Search over thickness of a film with (11-20) faces for a target work function of AuSnBi (P3m1)

The question is which thickness of a film with (11-20) faces brings the work function of AuSnBi (P3m1) to 4.367 eV within 0.010 eV. It is answered by runs with r2SCAN in GPAW. All calculations start from structures relaxed with PBEsol. The available settings are limited to 4.2, 6.3, 8.4 and 10.5 Å.

The first run is at 8.4 Å and gives 4.310 eV. This is below the target. To learn which way to go, a second run is made at 10.5 Å. It gives 4.224 eV. The value moved away from the target, so the direction was wrong. A run on the other side, at 6.3 Å, gives 4.364 eV. This is within the tolerance of the target. The search ends with three runs in total.